For NbInS4 (P-6m2), the question is what biaxial strain in the (0001) plane gives a density of states near the Fermi level of 1.03 states/eV per atom, within 0.01 states/eV per atom. Runs at different settings were calculated in GPAW with LDA. Before these calculations, the crystal structures were relaxed with PBE+D3(BJ), which is another method. It should be kept in mind that runs are possible only at 0, +0.8, +1.6 and +2.4 %.

At 0 %, the first calculation gives 0.96 states/eV per atom. Since the first result was too low and it came from the setting at the very end of the range, the search had to move in the only direction left. This led to +1.6 %, which gave 1.10 states/eV per atom. The last two results suggest, using a straight line, that the target lies at about +0.80 %. The run at +0.8 %, the nearest available setting, gives 1.03 states/eV per atom. This is within the tolerance of the target, so the search ends here.